We are given 13 crystals that contain arsenic and need one with an effective electron mass of 0.57 mₑ, to within 0.02 mₑ. Candidates are calculated one by one using vdW-DF-cx in SIESTA 5.4.2.

Earlier calculations give the following values of minimum direct gap for the candidates.

| candidate | minimum direct gap (eV) |
|---|---|
| AlGa2As2P (Cm) | 1.17 |
| ZnCdAs4 (F222) | 0.76 |
| Al3SbAs2 (P3m1) | 0.73 |
| GaBAsN (P-6m2) | 0.76 |
| GaAsP2S6 (R3) | 1.07 |
| LiAsO3 (R-3) | 3.23 |
| LiAsBr4 (C2/m) | 2.04 |
| AlCuAsCl (R3m) | 1.36 |
| Al2AsP (R3m) | 2.18 |
| MgGeAs2 (Pna2_1) | 0.61 |
| NaLi2As (Heusler) | 1.50 |
| Mg4ZnCdAs4 (Pm) | 0.51 |
| AlInAs2 (R3m) | 0.49 |

Earlier results for crystals that contain arsenic show that those with a larger minimum direct gap mostly have a larger effective electron mass. This guides the choice of the next candidate. The first candidate is AlInAs2, whose effective electron mass comes out as 0.04 mₑ. As the value falls short of the target, the next candidate should have a larger minimum direct gap. This is LiAsBr4, at 2.04 eV, which gives 0.58 mₑ. With this crystal the search ends after two runs.